To find out at which biaxial strain in the (0001) plane the volume per atom of MoSnSe2S2 (P3m1) equals 20.93 Å³ to within 0.03 Å³, a series of PBE+D3(BJ) calculations was run in VASP. Only the settings -0.8, 0, +0.8 and +1.6 % were available for the runs.

The first run, at 0 %, gives 20.74 Å³. It is known that stretching a crystal usually gives it more volume. As the current value was too low, this pointed towards +1.6 %, and that run returned 21.12 Å³. A linear estimate from the last two runs puts the target near +0.80 %, so I chose the nearest available setting, +0.8 %, where the result is 20.94 Å³. Since this result lies within the tolerance, the search was complete after three runs.